I want to find the pressure at which Zr3HfO8 (R-3m) has a lattice parameter c of 34.739 Å, to within 0.040 Å. The runs use PBEsol in VASP 6.6.1. The calculations can be set up at 0, 5, 10 and 20 GPa, and at no other settings.

At 0 GPa the result is 35.025 Å. The value so far is too high. Since pressure usually shortens the lattice parameters, the next run moves to 5 GPa, which gives 34.810 Å. The last step went the right way but not far enough, so the next run is at 10 GPa. It gives 34.610 Å. The target of 34.739 Å sits between the results for 5 GPa and 10 GPa, two neighbouring settings, and neither result is close enough. So the search stops here without a match. The closest run is 5 GPa, which gives 34.810 Å. A straight line between the two results would cross the target at about 6.8 GPa.